Finding the strain along [1-100] under uniaxial stress that gives NbCo2 (P6_3/mmc) a desired mean nearest-neighbour distance

Suppose we need the mean nearest-neighbour distance of NbCo2 (P6_3/mmc) to be 2.5042 Å, within 0.0005 Å. Calculations with MACE-MPA-0 in MACE tell us which strain along [1-100] under uniaxial stress achieves this. Calculations are available only at the following settings: 0, +0.8, +1.6 and +2.4 %.

The search opens with a run at +2.4 %, which gives 2.4993 Å.

The opening run was placed at the edge of the range of settings. Its result fell short of the target, which leaves only the settings on one side to explore. Moving to +0.8 % gives 2.5063 Å.

The last two runs, joined by a straight line, suggest about +1.28 %. We therefore try +1.6 %, the nearest available setting, which gives 2.5040 Å.

Since this agrees with 2.5042 Å within the tolerance, the search is complete after three runs.